Using the unnamed code at the PBE level, we searched for the pressure giving Ga2O3 (corundum) a band gap of 2.41 eV, within 0.02 eV. Only -2, -1, 0, 3, 7, 15, 30, 50, 75 and 100 GPa can be used as settings for the runs.

The run at 30 GPa comes out at 3.64 eV. Too high, but a single run gives no direction, so we added a run at 100 GPa. It gives 5.22 eV. Drawing a straight line through the last two results suggests about −24.5 GPa. The nearest setting we can use is −2 GPa, giving 2.30 eV. A straight line through the last two runs reaches the target at about 1.8 GPa. The nearest available setting is 3 GPa, which gives 2.56 eV. From the last two runs, a linear estimate gives roughly 0.1 GPa. The run at 0 GPa, the closest available, yields 2.41 eV. That falls within the tolerance, which ends the search after five runs.

The table below summarises each run in turn, in the order carried out.

```
pressure (GPa)  band gap (eV)
30                       3.64
100                      5.22
−2                       2.30
3                        2.56
0                        2.41
```